A crystal with a volume per atom of 12.26 Å³, within 0.70 Å³, is sought among 9 crystals that contain oxygen. One candidate at a time is calculated with PBE+D3(BJ) in the unnamed code.

The mean atomic mass is available for all candidates and appears in the following table.

```
candidate  structure  mean atomic mass (u)
La2O3          P-3m1                 65.16
Sr3SnO         Pm-3m                 79.51
SrHfNbO6       F-43m                 50.56
CoO          WC type                 37.47
MgH2O2         P-3m1                 11.66
In2CdO4       spinel                 58.01
InMoSbO6    P2_12_12                 47.61
Rb2O           P-3m1                 62.31
MgPH6NO5      Pmn2_1                 11.09
```

The choice of candidates is guided by earlier results for crystals that contain oxygen. In these, the volume per atom is mostly larger when the mean atomic mass is higher.

For La2O3, the first candidate, the volume per atom is 16.26 Å³.

Since the value is too high, SrHfNbO6 is taken next for its lower mean atomic mass of 50.56 u. The result is 14.68 Å³.

This result is too high, so the next candidate should have a lower mean atomic mass. It is InMoSbO6, with a mean atomic mass of 47.61 u, and gives 13.99 Å³.

The value lies above the target. The next choice is CoO, with a lower mean atomic mass of 37.47 u. It gives 9.23 Å³.

The search ended without a match after four runs. Based on the results so far and the search rule, the sought crystal should have a mean atomic mass between 37.47 u and 47.61 u. None of the untried candidates falls in this range. The closest result was that of InMoSbO6, with 13.99 Å³.